This section describes a search among 12 crystals that contain cobalt for a longitudinal speed of sound of 6.857 km/s, within a tolerance of 0.050 km/s. Each candidate was calculated in turn with rigid-ion Morse as implemented in LAMMPS. The following table gives the known mean atomic mass of each candidate.

```
candidate	structure	mean atomic mass (u)
CoO	rock salt	37
ZrTiCo2O6	R3	35
Zn2CoO3	Imm2	40
Mg2Co3O5	Imm2	31
Zn5CoO6	P3m1	40
CrFe3Co2O8	R-3m	33
Mn3Co2O5	R-3m	36
Li2CoGeO4	P2/m	26
ZnCoO2	P3m1	39
MgCoO2	R3m	29
CaCr4CoO8	F-43m	31
Mg3CoO4	Pm	24
```

Earlier results for crystals that contain cobalt show that those with a higher mean atomic mass mostly have a lower longitudinal speed of sound. We use this to guide the choice of candidates.

1. A first calculation for Zn2CoO3 gives 5.801 km/s.
2. Too low a value calls for a lower mean atomic mass. The next candidate is Mg2Co3O5, at 31 u, and it gives 6.204 km/s.
3. Since the result is too low, we moved to a lower mean atomic mass and calculated Mg3CoO4 (24 u), obtaining 6.814 km/s.

With 6.814 km/s, the result for Mg3CoO4 is within the tolerance, and the search ends after three runs.